### Finding the pressure that gives RuSe2 (Pa-3) a target longitudinal speed of sound

The longitudinal speed of sound of RuSe2 (Pa-3) depends on the pressure, and the task is to find the setting at which it equals 6.10 km/s within 0.02 km/s. All calculations use PET-OMAD-S in UPET 0.3.1. For this question, the available settings are 0, 1.5, 3, 4.5 and 6 GPa. Runs at any setting in between cannot be made.

At 3 GPa, the first run gives a value of 5.97 km/s.
With the value below the target and only one run available, it is not clear in which direction to proceed, so the setting is tried at 1.5 GPa as well. This gives 5.88 km/s.
A linear estimate from the last two points puts the target at roughly 5.2 GPa. The next run is therefore made at 4.5 GPa, the nearest available setting, and gives 6.04 km/s.
The last two runs define a straight line that crosses the target at about 5.6 GPa. Of the available settings, 6 GPa is closest, and it yields 6.10 km/s.
The value now agrees with the target of 6.10 km/s within the tolerance, and the search is complete after four runs.